Calculations with PET-MAD-S 1.6, run in UPET, can tell us at which biaxial strain in the (100) plane the mean nearest-neighbour distance of SiGeSn2 (C2/m) comes to 2.5736 Å, within a tolerance of 0.0020 Å. It helps to keep in mind that the calculations cover just 0, +1.5, +3 and +4.5 %, and nothing beyond these settings.

At +1.5 %, the starting point, the result is 2.5459 Å. It is known that stretching a crystal usually moves its atoms apart. Because the result obtained so far is too low, the next run uses +3 %, and it yields 2.5593 Å.

A linear estimate from the last two runs puts the target near +4.6 %. The nearest setting we can use is +4.5 %, and it yields 2.5729 Å. The value now falls within the accepted range around the target, so the search is complete after three runs.